# Finding the biaxial strain in the (001) plane that gives ZnSe (zinc blende) a desired band gap

For ZnSe (zinc blende), the biaxial strain in the (001) plane is sought at which its band gap comes to 1.13 eV, within 0.01 eV, by means of PBEsol calculations performed with VASP. Calculations are available only at 0, +0.8, +1.6 and +2.4 %, so the answer can be given only in terms of these settings.

At 0 %, the initial run produces 1.23 eV.

With the first run at one end of the range producing a value that was too high, only settings lying on one side were left to examine. Of these, +1.6 % came next, and the result was 1.10 eV.

The target is now enclosed by the runs at 0 % and +1.6 %, so the next calculation is made at +0.8 %, in between, and it returns 1.17 eV.

At this point the search stops without success. The results for +0.8 % and +1.6 % enclose the target of 1.13 eV, yet these neighbouring settings both miss the tolerance. Of the two, +1.6 % comes closest with 1.10 eV, and a linear estimate between them puts the target at approximately +1.26 %.